At what share of In replaced by Y does the band gap of In2O3 (Pbcn) reach 2.334 eV, to within 0.200 eV? We answer this with calculations using r2SCAN in VASP. The runs are restricted to 0, 25, 62.5, 75 and 100 %, and no other settings can be used.

The first run, at 75 %, gives 4.318 eV. That value is too high, but a single run does not show in which direction to move. A second run at 25 % gives 2.455 eV. This result is close enough to the target, so no further runs are needed.